### Finding the thickness of a film with (111) faces that gives LiCd (Fd-3m) the wanted mean nearest-neighbour distance

Using PBE in Quantum ESPRESSO 7.5, we look for the thickness of a film with (111) faces at which the mean nearest-neighbour distance of LiCd (Fd-3m) equals 2.8469 Å to within 0.0040 Å. Keep in mind that calculations are available only at 3.9, 7.8, 11.6 and 15.5 Å, so the answer has to be one of these settings.

The first run, at 11.6 Å, gives 2.8391 Å.
Too low. To learn which direction helps, we make a second run at 3.9 Å and obtain 2.6944 Å.
The direction was wrong. On the other side, at 15.5 Å, we find 2.8487 Å.
That is within the tolerance, which ends the search after three runs.